Here the search runs over crystals, not settings: 14 crystals of space group P3m1, each calculated in turn with PET-OMAD-S in UPET, until one has a volume per atom of 10.02 Å³ within 0.70 Å³. We already have the mean atomic mass for all of them, as listed below.

| candidate | mean atomic mass (u) |
|---|---|
| TiZnN2 | 35.3 |
| TaNbVN3 | 61.1 |
| Si7Ge5 | 46.6 |
| Al3InP4 | 40.0 |
| Cd3TeSeS | 96.0 |
| YAlN2 | 36.0 |
| CdPbSe2 | 119.4 |
| AlIn2SbAs2 | 88.0 |
| Ga3In2AuAs6 | 90.4 |
| Si2Ge3C | 47.7 |
| Al2Ga3SbN6 | 39.1 |
| YSc2Ga3N6 | 39.3 |
| TaWPC | 101.9 |
| Mg3Sn3SeS5 | 55.7 |

For crystals of space group P3m1, earlier results suggest that the volume per atom is mostly larger when the mean atomic mass is higher. We let this guide the search.

Starting with AlIn2SbAs2, we get a volume per atom of 28.32 Å³. Since the value is too high, the next candidate has a lower mean atomic mass: TiZnN2 with 35.3 u, giving 10.45 Å³. That matches 10.02 Å³ closely enough, and we have found our crystal.